## Step by step: matching a target electron affinity among films that contain sulfur

Among 9 films that contain sulfur, we look for one whose electron affinity comes to 2.098 eV, allowing 0.050 eV either way. We calculate the electron affinity with LDA in SIESTA, one crystal at a time. The atomic positions and cell shapes come from an earlier relaxation with PBEsol.

Here are the candidates together with their band gaps, taken from earlier calculations.

```
candidate	crystal structure	film	band gap (eV)
CdPb2SeS2(10-10)	P-3m1	10.7 Å	0.564
Mg5TeS4(100)	I-4m2	8.3 Å	1.888
InAgSeS(11-20)	R3m	7.7 Å	1.085
LiGaS2(100)	Pmn2_1	17.1 Å	2.028
Pb5SeS4(11-20)	R-3m	8.4 Å	1.122
Na2PS3(110)	C2/m	11.1 Å	2.749
Zn2Cd3Se2S3(11-20)	R3m	4.1 Å	2.410
GeSnSeS(11-20)	R3m	8.0 Å	0.774
InTlS2(11-20)	P6_3/mmc	7.7 Å	1.312
```

Earlier results for films that contain sulfur show that those with a larger band gap mostly have a smaller electron affinity. We can use this to guide our choice among the candidates. We start with CdPb2SeS2(10-10), whose electron affinity comes out as 4.608 eV. To bring the value down, a crystal with a larger band gap is needed. Na2PS3(110), with a band gap of 2.749 eV, gives 2.075 eV. This lies close enough to 2.098 eV, so the search ends with this crystal after two runs.